Which of 10 crystals of space group Cm has a minimum direct gap of 1.90 eV, within 0.10 eV? We answer this by calculating candidates one by one with SCAN in VASP. Before these calculations, all structures were relaxed with r2SCAN.

The mean atomic mass of each candidate is already known and is listed below.

```
candidate,mean atomic mass (u)
Zr2HfTiO8,44.7
Hf2SnPb3O9,82.8
Lu2ScNbO7,54.5
Mg2SeS,39.9
Mg5HgTe6,90.6
Sn8Pb2Te5Se5,119.8
Al3Ga2In3P8,50.8
Zr2HfSiO8,43.1
AlGaAsP,50.7
Zn2Cd3HgS6,71.7
```

Earlier results for crystals of space group Cm show that those with a higher mean atomic mass mostly have a smaller minimum direct gap. This guides the choice of the next candidate. A first calculation for Hf2SnPb3O9 yields a minimum direct gap of 3.38 eV. Since the result is too high, we move to Sn8Pb2Te5Se5, whose mean atomic mass of 119.8 u is higher. Its result is 0.21 eV. Following a straight line through the previous two results leads to a mean atomic mass of about 100.1 u, so the next candidate is Mg5HgTe6, at 90.6 u. It gives 1.88 eV. This is the crystal that was sought, so the search ends here.